I search for the share of Li replaced by K at which the mean nearest-neighbour distance of LiBr (rock salt) comes to 3.00 Å, accepting a deviation of 0.03 Å. Each run is a PBEsol calculation in Quantum ESPRESSO. The settings available to me are 0, 25, 50, 75 and 100 %, and nothing in between.

Starting at 50 %, I get 3.06 Å. This is too high, and one run does not tell me which way to go, so I try 100 %. It gives 3.26 Å.

I draw a straight line through the last two results. It meets the target near 35 %, so I run at 25 %, the closest setting, and get 2.92 Å. Between the neighbouring settings 25 % and 50 % the result passes the target of 3.00 Å, but neither comes close enough. The nearest is 50 % at 3.06 Å. Interpolating linearly, I estimate the target would be reached at about 39 %.